The question is which of 14 crystals of space group Cm that contain germanium has a density of 5.966 g/cm³, within 0.200 g/cm³. The density is calculated with r2SCAN in the unnamed plane-wave code, one candidate at a time.

The mean atomic mass of each candidate, known in advance, is listed here.

```json
[
  {"candidate": "VW2Si3Ge3", "mean atomic mass (u)": 80.09},
  {"candidate": "Ga2SiGeO7", "mean atomic mass (u)": 32.01},
  {"candidate": "Co7PtSiGe7", "mean atomic mass (u)": 71.51},
  {"candidate": "Si3Ge11", "mean atomic mass (u)": 63.08},
  {"candidate": "In2SiGeO7", "mean atomic mass (u)": 40.21},
  {"candidate": "SiGeSn", "mean atomic mass (u)": 73.14},
  {"candidate": "HfSi2Ge3", "mean atomic mass (u)": 75.42},
  {"candidate": "Si3GeSn2", "mean atomic mass (u)": 65.72},
  {"candidate": "SiGeSnN4", "mean atomic mass (u)": 39.35},
  {"candidate": "Al2SiGeO7", "mean atomic mass (u)": 24.24},
  {"candidate": "Pd2Pt2SiGe", "mean atomic mass (u)": 117.29},
  {"candidate": "Si3Ge2C7", "mean atomic mass (u)": 26.13},
  {"candidate": "SiGe4C7", "mean atomic mass (u)": 33.56},
  {"candidate": "Si3Ge4Sn", "mean atomic mass (u)": 61.69}
]
```

A rule of thumb from earlier work on crystals of space group Cm that contain germanium: where the mean atomic mass is higher, the density is mostly higher. This guides the choice here.

I started with Si3Ge11, which gives 4.727 g/cm³. We are below the target, so I chose HfSi2Ge3, which has a higher mean atomic mass (75.42 u). The calculation gives 6.061 g/cm³. So this crystal is the one, found after two runs.